A search among crystals of three elements for a chosen band gap

This search looks among 12 crystals of three elements for a band gap of 4.548 eV within 0.200 eV. Candidates are taken one by one, and each is calculated with PBEsol in VASP 6.6.1.

The following table collects the formation energy of the candidates, as obtained in earlier calculations.

| candidate | formation energy (eV/atom) |
|---|---|
| AlGa3Sb4 (R3m) | −0.12 |
| K3GaF6 (Fm-3m) | −2.80 |
| Ta2NbB6 (R-3m) | −0.74 |
| Al2CoCu2 (R3m) | −0.05 |
| SrCaGe (Pnma) | −0.64 |
| Ca2PbF6 (P-3m1) | −3.41 |
| SiC3N4 (Pm) | 0.12 |
| HfV3O8 (Cm) | −2.69 |
| GeSn2Te4 (C2/m) | −0.15 |
| KNbO3 (R-3) | −2.62 |
| FeNiB2 (P2/c) | −0.39 |
| Sr3SeO2 (P-3m1) | −2.44 |

For crystals of three elements, earlier results suggest that the band gap is mostly smaller where the formation energy is higher. We use this as a guide.

Ta2NbB6 is the first candidate. Its result is 0.000 eV. Because the last result is too low, the next choice is Ca2PbF6, a crystal with a lower formation energy (−3.41 eV/atom). It gives 4.665 eV. This crystal therefore meets the target of 4.548 eV, and the search is complete.